Target: density of HfTiVN3 (P3m1) at 9.106 g/cm³ ± 0.020 g/cm³. Variable: pressure. Method r2SCAN, program VASP. Runs are available only at 0, 4, 8 and 16 GPa.

Initial setting 16 GPa, result 9.336 g/cm³. Because pressure raises the density, a value that is too high calls for a step toward 4 GPa. Run at 4 GPa: 8.997 g/cm³. Estimate by straight line: 7.9 GPa. Next run at 8 GPa: 9.115 g/cm³. 8 GPa gives 9.115 g/cm³, which meets the target of 9.106 g/cm³. Three runs in total.